Among 12 crystals that contain iodine, a crystal with a mean nearest-neighbour distance of 2.29 Å, within 0.05 Å, is sought. Each candidate is calculated in turn with PBEsol using SIESTA 5.4.2.

The mean atomic mass of each candidate is already known and is listed below.

| candidate | structure | mean atomic mass (u) |
|---|---|---|
| TiHI | P6_3/mmc | 59 |
| Au2IO3 | R-3m | 95 |
| NaAsPI | P4mm | 64 |
| Hf2Sn2PI | P4mm | 125 |
| LiI | zinc blende | 67 |
| VHI | P6_3/mmc | 60 |
| In4Ag3AuI4N4 | C2 | 96 |
| CsTlICl | P4mm | 125 |
| KNaI2 | R-3m | 79 |
| K2PtI6 | P4/mnc | 115 |
| NaIO3 | P2_13 | 40 |
| SnH5CI3N2 | Amm2 | 45 |

The choice of candidates follows a trend seen in earlier results for crystals that contain iodine, where a higher mean atomic mass mostly goes with a larger mean nearest-neighbour distance.

The search starts with Hf2Sn2PI, which gives 2.85 Å. The result is too high. The next candidate, Au2IO3, has a lower mean atomic mass (95 u) and gives 2.20 Å. A straight line through the last two results puts the target at a mean atomic mass of about 99 u. Of the remaining candidates, In4Ag3AuI4N4 comes nearest (96 u) and gives 2.31 Å. This matches the target within the tolerance, so this crystal is the one sought.